On the biaxial strain in the (001) plane required for a given volume per atom in GeSn (I2_12_12_1)

Using UPET and PET-OMat-S, a series of runs was performed on GeSn (I2_12_12_1) to locate the biaxial strain in the (001) plane at which its volume per atom equals 29.8 Å³ within 0.1 Å³. Calculations are available only at -2.4, -1.6, -0.8 and 0 %.

The value obtained at 0 %, the starting point, is 30.0 Å³. So far the value is too high. It is known that stretching a crystal usually gives it more volume. The search therefore continues with -1.6 %, and the result is 29.4 Å³. According to a straight line through the last two values, the target should be met at roughly -0.53 %. The run at -0.8 %, the nearest setting available, gives 29.7 Å³. This result is close enough to the target, within the stated tolerance, and the search ends at this point.